At which pressure does the band gap of Ta3VO10 (Pm) reach 1.764 eV, within 0.010 eV? Answered by r2SCAN calculations in VASP 6.6.1. Settings other than 0, 5, 10, 15 and 20 GPa cannot be run.

Run 1, at 0 GPa, gives 1.734 eV. Since the first run already sat at an end of the range and came out too low, the search can only move the other way. 10 GPa gives 1.827 eV. The last two points, joined by a straight line, give about 3.2 GPa. Closest available is 5 GPa, giving 1.760 eV. This lies within tolerance. No further runs are needed.